The question is at which share of Se replaced by Te the band gap of Cd2SeS (P3m1) reaches 0.16 eV, within 0.03 eV. I answered it with PBEsol calculations in GPAW. I took the crystal structures from an earlier relaxation with PBE and did not relax them again. Runs are only possible at 0, 33.3, 66.7 and 100 %, so I'll stick to those.

My first run was at 100 %, which gives 0.00 eV. A run at one limit of the range gave a value that is too low. The search can only move inward from there. Next comes 33.3 %, with a result of 0.39 eV. The straight line through the last two results hits the target around 73 %. The closest setting is 66.7 %, and that gives 0.18 eV. This is close enough to 0.16 eV, so no further runs were needed.